This search looks for the pressure that gives AlP (wurtzite) a mean nearest-neighbour distance of 2.3829 Å. The tolerance is 0.0040 Å. Each run uses GFN1-xTB in tblite. Only 0, 2, 4 and 8 GPa can be used. Other settings are not available for runs.

At 0 GPa, the first calculation gives 2.4065 Å. The value so far is too high. It is known that pressure usually brings the atoms closer together. The next setting is therefore 4 GPa. It gives 2.3665 Å.

A straight line through the last two runs reaches the target at about 2.4 GPa. The nearest available setting is 2 GPa. It gives 2.3851 Å. That is close enough to 2.3829 Å. No further runs are needed.

Below is the full list of runs. The rows follow the order of the calculations.

```json
[
  {"pressure (GPa)": 0, "mean nearest-neighbour distance (Å)": 2.4065},
  {"pressure (GPa)": 4, "mean nearest-neighbour distance (Å)": 2.3665},
  {"pressure (GPa)": 2, "mean nearest-neighbour distance (Å)": 2.3851}
]
```